Among 9 crystals of three elements, the aim is one with a maximum zone-centre phonon frequency without LO shift of 547.6 cm⁻¹, give or take 10.0 cm⁻¹. The maximum zone-centre phonon frequency without LO shift is calculated with MACE-MPA-0 in MACE 0.3.16 for one candidate after another. Already on hand for all candidates is the mean atomic mass, given below.

| candidate | structure | mean atomic mass (u) |
|---|---|---|
| SrTiO3 | P4mm | 36.7 |
| Mg3Zn3P4 | P-43m | 39.3 |
| NbSn3S8 | R-3m | 58.8 |
| Nb2CuSi2 | Immm | 61.1 |
| Zn2CrTe3 | Imm2 | 94.3 |
| Na4RhO4 | I4/m | 28.8 |
| Eu2ZnAl3 | R-3m | 75.0 |
| MnFeNi2 | C2/m | 57.0 |
| Ga2In5As7 | R3m | 88.4 |

Guided by earlier results for crystals of three elements, the search relies on the finding that those with a higher mean atomic mass mostly show a lower maximum zone-centre phonon frequency without LO shift.

Starting with Mg3Zn3P4, the calculation gives 307.8 cm⁻¹.

To bring the value up, a crystal with a lower mean atomic mass is chosen: Na4RhO4, at 28.8 u. It gives 599.5 cm⁻¹.

Joining the last two results with a straight line points to a mean atomic mass of roughly 30.7 u. That makes SrTiO3, with 36.7 u, the next choice. It returns 548.2 cm⁻¹.

That matches the target of 547.6 cm⁻¹, so this crystal is the one sought.